At what strain along [100] under uniaxial stress does the volume per atom of Fe4Co5Ni (P4/mmm) come to 11.362 Å³, within 0.004 Å³? Calculations with PET-OMat-S in UPET answer this. The runs are restricted to -3, -1.5, 0, +1.5 and +3 %.

The search starts at 0 %, with 11.345 Å³.

With the current value too low, the search moves to +1.5 %, because stretching a crystal usually gives it more volume. This setting gives 11.363 Å³. The target of 11.362 Å³ is thus met within the tolerance.